Calculations with MACE-MPA-0+D3(BJ) in MACE are used to identify which of 13 crystals with the rock-salt structure has a mean nearest-neighbour distance of 3.5900 Å, within 0.0400 Å. The candidates are treated one at a time. For all candidates, the mean atomic mass is available beforehand. The values are as follows.

```
candidate  mean atomic mass (u)
MgS                        28.2
LiCl                       21.2
YN                         51.5
SrS                        59.8
RbH                        43.2
CsCl                       84.2
LiI                        66.9
CaTe                       83.8
CsBr                      106.4
CaO                        28.0
CdS                        72.2
LiBr                       43.4
SrO                        51.8
```

In earlier results for crystals with the rock-salt structure, the mean atomic mass and the mean nearest-neighbour distance mostly rise together: a higher mean atomic mass goes with a larger mean nearest-neighbour distance. This is used to select candidates.

The first candidate is RbH, whose mean nearest-neighbour distance comes out as 2.9577 Å. As the value falls short of the target, the next candidate is chosen with a higher mean atomic mass. This is CsCl (84.2 u), which yields 3.4749 Å. This is too low, so a crystal with a higher mean atomic mass is taken next: CsBr, whose mean atomic mass is 106.4 u. It gives 3.6083 Å. The search is complete, since this crystal meets the target, 3.5900 Å.